**Finding the biaxial strain in the (10-10) plane that gives Cr2AlC (P6_3/mmc) the wanted strain normal to the plane**

For Cr2AlC (P6_3/mmc), I look for the biaxial strain in the (10-10) plane that brings the strain normal to the plane to −0.5 %, with a tolerance of 0.1 %. Each run is an LDA calculation in CP2K 2026.2. For this question, I am limited to -2, -1, +1 and +2 %.

The first run, at −1 %, gives 0.6 %. My result is too high at this point. Since a crystal that is stretched in a plane usually gets thinner across it, the next setting should be +2 %. It gives −1.0 %. A linear estimate based on the last two runs gives about +1.1 %. Since +1 % is the nearest setting available, I run it and find −0.5 %. With this I have reached −0.5 % within the tolerance, after three runs in all.

For reference, here are all the runs from this section, in the order I carried them out.

```json
[
  {"strain (%)": -1, "normal strain (%)": 0.6},
  {"strain (%)": 2, "normal strain (%)": -1.0},
  {"strain (%)": 1, "normal strain (%)": -0.5}
]
```